Target: mean nearest-neighbour distance of 1.945 Å for Al3GaIn2N6 (Cm), within 0.001 Å. Setting to vary: biaxial strain in the (001) plane. Calculations with PET-OMat-S in UPET. We can compute at -2.25, -1.5, -0.75 and 0 % and at no other settings.

First calculation at 0 % gives 1.958 Å.

So far the value is too high. We know that stretching a crystal usually moves its atoms apart. That points to -1.5 %, which gives 1.945 Å.

This meets the target of 1.945 Å. Done after two runs.